The aim is to find the strain along [111] under uniaxial stress that brings the maximum zone-centre phonon frequency without LO shift of LaAlO3 (cubic perovskite) to 696.1 cm⁻¹, within 2.0 cm⁻¹. We answer this with PBEsol in VASP. The available settings are limited to -4.5, -3, -1.5 and 0 %.

The search begins at 0 %, which gives 679.9 cm⁻¹. Since the first run starts from the edge of the range and gives too low a value, the search can only move one way. The run with -1.5 % follows and gives 695.9 cm⁻¹. This value is within the tolerance, which ends the search.